Which share of Ti replaced by Hf brings the lattice parameter a of Ti3Nb2C2N3 (Imm2) to 3.1303 Å, give or take 0.0060 Å? The calculations below, done with PET-OMat-S in UPET 0.3.1, settle it. Runs were only possible at 0, 33.3, 66.7 and 100 %, so the answer is limited to those points.

A first run at 0 % yields 3.0859 Å. With the first run at the end of the range already too low, the search could only move one way. Running 66.7 % gave 3.1724 Å. Drawing a straight line through the last two points puts the target near 34 %. At 33.3 %, the closest setting available, the result is 3.1273 Å. Close enough: the result is within tolerance, and three runs were needed in total.